Calculations with PBE in VASP search 9 crystals of two elements for a maximum zone-centre phonon frequency without LO shift of 1044.07 cm⁻¹, within 30.00 cm⁻¹. One candidate is calculated at a time. The following table shows the mean nearest-neighbour distance for each candidate, taken from earlier calculations.

| candidate | mean nearest-neighbour distance (Å) |
|---|---|
| ZnBe5 (P6/mmm) | 2.1976 |
| NbGe (rock salt) | 2.6302 |
| TaMo (Cmmm) | 2.7622 |
| GdN (rock salt) | 2.4918 |
| TmN (rock salt) | 2.4128 |
| K3Sb (P6_3/mmc) | 3.5679 |
| GeO2 (P6_322) | 1.7496 |
| Ga2O3 (P-3m1) | 1.9694 |
| Al5Co (P4/mmm) | 2.6390 |

Earlier results for crystals of two elements suggest a rule. A larger mean nearest-neighbour distance mostly comes with a lower maximum zone-centre phonon frequency without LO shift. Candidates were chosen with this in mind.

1. The first calculation, for TaMo, gives 213.99 cm⁻¹.
2. This falls short of the target. GeO2 is chosen next, since its mean nearest-neighbour distance of 1.7496 Å is smaller. The result is 1025.24 cm⁻¹.

This crystal is the one sought. The search needed two runs in total.